Among 12 crystals that contain vanadium, one with a maximum zone-centre phonon frequency without LO shift of 250.0 cm⁻¹, within 20.0 cm⁻¹, is to be found. Candidates are calculated one at a time with PET-OMat-S in UPET 0.3.1. Known in advance for all candidates is the mean atomic mass, given in the following table.

```
candidate    structure  mean atomic mass (u)
V4Ge5Sn           Imm2                    69
TaVN              P3m1                    82
ScVW              Imma                    93
Ca2VPtO6          C2/m                    42
VCr5C4           P-3m1                    36
VMoC2             R-3m                    43
La2V2O7          Fd-3m                    45
VNiPt             Imm2                   102
VCrCl2F6         Fm-3m                    29
VW3N4             P3m1                    82
TiVO4               Pc                    27
K2Li8NbVO10         P1                    20
```

Earlier results for crystals that contain vanadium show that those with a higher mean atomic mass mostly have a lower maximum zone-centre phonon frequency without LO shift. This was used to guide the choice.

For VCr5C4, taken first, the maximum zone-centre phonon frequency without LO shift is 654.0 cm⁻¹. Since the last value exceeds the target, a candidate with a higher mean atomic mass is chosen. ScVW (93 u) gives 256.0 cm⁻¹. The target of 250.0 cm⁻¹ is met by this crystal. The search is complete after two runs.